At which share of Ni replaced by Zn does the lattice parameter a of NiSi2 (fluorite) reach 5.43 Å, within 0.01 Å? We answer this with calculations using PET-OMat-S in UPET. For this question, the set of allowed settings is fixed: 0, 6.25, 12.5 and 25 %.

Starting at 12.5 %, the calculation gives 5.49 Å.

The value is above the target. With only one run we cannot tell which way to move, so we try 0 %. The result is 5.43 Å.

This lies within the tolerance around the target, and the search is complete after two runs.